The biaxial strain in the (100) plane at which CdSn2Pb3Te6 (Amm2) attains a given mean nearest-neighbour distance

The question is at which biaxial strain in the (100) plane the mean nearest-neighbour distance of CdSn2Pb3Te6 (Amm2) reaches 3.065 Å, within 0.004 Å. Calculations with PBE in Quantum ESPRESSO 7.5 answer it. Calculations are available only at -3, -2, -1 and 0 %.

At 0 %, the first run yields 3.141 Å. The value so far is too high. Since stretching a crystal usually moves its atoms apart, the next setting is −2 %, which gives 3.092 Å.

Drawn through the last two runs, a straight line meets the target at about −3.1 %. The next run is at −3 %, the nearest setting, and gives 3.064 Å. The search thus ends after three runs, the target of 3.065 Å being met within the tolerance.